Here are 8 crystals of space group I4mm that contain ruthenium. We want one whose formation energy comes to 0.180 eV/atom, within 0.030 eV/atom. Candidates are calculated one after another with PBE in Quantum ESPRESSO 7.5.

Each candidate's volume per atom is already known from past calculations. The table gathers them in one place.

| candidate | volume per atom (Å³) |
|---|---|
| CoPdRuSi6 | 14.70 |
| Al3NiRu | 13.39 |
| RuMoS5 | 31.17 |
| LaRuSi3 | 18.24 |
| Ti2Cu3RuW2 | 14.45 |
| NiCu3Ru | 12.12 |
| NiRuSi3 | 12.68 |
| Co3NiRu | 11.78 |

Past calculations on crystals of space group I4mm that contain ruthenium point to a trend. A larger volume per atom mostly comes with a lower formation energy. This guides the choice of candidates.

The first calculation is for Al3NiRu. It yields −0.597 eV/atom. The result falls short. We turn to a crystal with a smaller volume per atom: Co3NiRu, at 11.78 Å³. Its result is 0.202 eV/atom. That result is close enough to the target of 0.180 eV/atom. The search ends with this crystal.